This study searches for the pressure that brings the lattice parameter c of TiTaNb2N4 (P4/mmm) to 8.732 Å, to within 0.003 Å, using optB86b-vdW calculations in VASP. Runs can be performed at 0, 1.5, 3, 4.5 and 6 GPa, and at no settings in between.

The first run, at 0 GPa, gives 8.746 Å.

At this point the result is too high. It is known that pressure usually shortens the lattice parameters. This points the search toward 1.5 GPa, where the value is 8.732 Å. The value is close enough to the target, and the search ends after two runs.